### Picking a crystal from crystals that contain silicon by its elastic constant C12

In this example we had 11 crystals that contain silicon and wanted to find one with an elastic constant C12 of 140.25 GPa, within 4.00 GPa. We calculated the elastic constant C12 with PET-MAD-S 1.6 in UPET 0.3.1, one candidate at a time.

For each candidate, the formation energy was available from earlier calculations, and we gathered these values into the table below.

```
candidate	formation energy (eV/atom)
ZnIr2Si2 (P-3m1)	-0.5290
HfPtSi (half-Heusler)	-1.0859
TaSi4Ge4C (R3m)	0.3321
BaHfSiCl (R3m)	-0.8800
Si7PbC8 (P3m1)	0.0127
IrSi (P2_13)	-0.6240
Si6SnC (R3m)	0.2716
Si6GeSn (R3m)	0.0739
HfSiGe2 (R3m)	0.3290
HfSi2SnC2 (P3m1)	0.1085
W2SiC (P-6m2)	-0.0771
```

Among crystals that contain silicon, a higher formation energy had mostly gone together with a lower elastic constant C12 in earlier results. This pattern helped us decide which candidate to try.

We started with BaHfSiCl. Its elastic constant C12 was 47.24 GPa. Since the value was too low, the next candidate needed a lower formation energy. We took HfPtSi (-1.0859 eV/atom), which gave 137.92 GPa. The value lay within the tolerance, so this crystal was the one, and the search was complete after two runs.